Calculations with G0W0@PBEsol in VASP were used to find the biaxial strain in the (001) plane at which AlBN2 (P-4m2) attains a minimum direct gap of 4.670 eV, within 0.020 eV. Relaxation of the crystal structures had been carried out with LDA before these calculations. The settings available for the runs are limited to -3.6, -2.4, -1.2 and 0 %.

The search was begun at 0 %, where 4.561 eV was obtained. Since the first run, at the outermost setting, gave too low a value, only one direction was left open. Accordingly, -1.2 % was examined next, and 4.659 eV was obtained. As this falls within the tolerance, no further settings were examined.